At which biaxial strain in the (110) plane does MgZn2CdSe4 (P-42m) have a mean nearest-neighbour distance of 2.551 Å? We accept a deviation of 0.001 Å. The calculations use PET-OMat-S in UPET 0.3.1. Pick the setting from this list: 0, +0.8, +1.6 and +2.4 %. Other values cannot be run.

The first run is at 0 %. It gives 2.534 Å. The current value is too low. Because stretching a crystal usually moves its atoms apart, the next setting is +1.6 %. This run gives 2.547 Å.

We draw a straight line through the last two results. It meets the target at about +2.09 %. We run at +2.4 %, the closest setting we have, and get 2.554 Å. The closest result is 2.554 Å, from +2.4 %. It is still outside the tolerance. The target 2.551 Å lies between the results for the neighbours +1.6 % and +2.4 %. A straight line between these results crosses the target at about +2.06 %.